Which of 12 crystals of three elements has an effective electron mass of 0.167 mₑ, to within 0.030 mₑ, is determined by calculating one candidate after another with LDA in SIESTA. The crystal structures were relaxed beforehand with PBEsol. Values of minimum direct gap from earlier calculations are given below for all candidates.

| candidate | minimum direct gap (eV) |
|---|---|
| AlIn2N3 (C2/c) | 0.998 |
| HfGeO4 (Cmmm) | 1.384 |
| Rb2GeSe3 (C2/m) | 1.438 |
| Al2CdS4 (spinel) | 2.466 |
| ScIn2N3 (P-3m1) | 1.244 |
| Zr3Hf2O10 (C2/m) | 3.595 |
| NaTlO2 (R-3m) | 0.706 |
| Ga2CdTe4 (I-4) | 1.056 |
| LiAgTe (Pnma) | 0.527 |
| Sc3In5N8 (P222) | 1.446 |
| Ga3In2N5 (R3m) | 0.329 |
| SrHfO3 (P4mm) | 3.886 |

Earlier results for crystals of three elements show that those with a larger minimum direct gap mostly have a larger effective electron mass. This was used to guide the choice of candidates. The search is started with Ga2CdTe4, which gives 0.102 mₑ. As the value falls short of the target, a candidate with a larger minimum direct gap is chosen, namely HfGeO4 (1.384 eV), which yields 0.342 mₑ. The straight line through the latest two results reaches the target near a minimum direct gap of 1.145 eV. ScIn2N3, whose minimum direct gap of 1.244 eV is the closest of the remaining candidates, is calculated next and gives 0.158 mₑ. This is within the tolerance of the target, 0.167 mₑ, and this crystal is therefore identified as the one sought. The search ended after three runs.